Search over pressure for a target Fermi velocity of ScSb (rock salt)

I searched for the pressure that gave ScSb (rock salt) a Fermi velocity of 7.50 ×10⁵ m/s within 0.02 ×10⁵ m/s, calculating each setting with PBEsol in PySCF. Only the settings 0, 1.5, 3 and 6 GPa were available for runs, so I could not check anything in between.

The starting point was 0 GPa, and the run there gave 7.03 ×10⁵ m/s. The result from the first run, made at an end setting, was too low. Because no setting existed past that end, the search could only continue in one direction, and 1.5 GPa gave 7.16 ×10⁵ m/s. Drawing a straight line through the last two results put the target at roughly 5.4 GPa, so I ran the closest available setting, 6 GPa. It gave 7.50 ×10⁵ m/s. With that run inside the tolerance, the search was complete after three runs.